Which of 12 crystals of four elements has a minimum direct gap of 2.880 eV, within 0.100 eV? Minimum direct gap is calculated one candidate at a time with PBEsol in the unnamed code. From earlier calculations, the candidates have the following mean nearest-neighbour distances.

\begin{tabular}{lrr}
\hline
candidate & structure & mean nearest-neighbour distance (Å) \\
\hline
ZnAlInO4 & Imma & 1.9729 \\
Mg2CdHg3O6 & C2/m & 2.0217 \\
Mg2Zn2CdTe5 & Imm2 & 2.7138 \\
BaTi2PbO6 & P4/mmm & 2.1290 \\
LaAl2BO6 & R32 & 1.7062 \\
BaCaTi2O6 & I-42m & 2.0882 \\
LiCuBrF & P3m1 & 2.0653 \\
SrLaAlO4 & I4mm & 2.0753 \\
Mg2AlAgTe4 & I-42m & 2.6830 \\
YMg2TaO6 & P4/mmm & 2.1244 \\
SrCd2AsP & P4mm & 2.7065 \\
CaGaInTe4 & I-4 & 2.7323 \\
\hline
\end{tabular}

For crystals of four elements, earlier results link a larger mean nearest-neighbour distance mostly to a smaller minimum direct gap, which guides the next choice.

Beginning with SrCd2AsP, the result is 0.685 eV. The value lies below the target, and a candidate with a smaller mean nearest-neighbour distance is taken: Mg2CdHg3O6 (2.0217 Å), which gives 1.609 eV. That is too low, so the next candidate has a smaller mean nearest-neighbour distance: LaAl2BO6, with 1.7062 Å. It gives 3.105 eV. The result is too high, so ZnAlInO4 follows, its mean nearest-neighbour distance larger at 1.9729 Å. Result 2.133 eV. The search stops here. Judging by the results so far and the rule that guided the search, the wanted crystal has a mean nearest-neighbour distance between 1.7062 Å and 1.9729 Å. None of the candidates not yet tried is in that range. The closest so far is LaAl2BO6, with 3.105 eV.